### Which biaxial strain in the (001) plane brings Sn2SeS (Amm2) to the desired density

For Sn2SeS (Amm2), the aim was to find the biaxial strain in the (001) plane at which the density reaches 5.95 g/cm³, to within 0.01 g/cm³. The calculations were made with rev-vdW-DF2 in VASP. Runs are possible only at the following settings: -3, -2, -1 and 0 %.

The first run, at -2 %, gave 5.87 g/cm³. With the result too low, I relied on the fact that stretching a crystal usually lowers its density. That points towards -3 %, which gave 5.95 g/cm³. As this is within the tolerance, no further runs were needed. The search took two runs in total.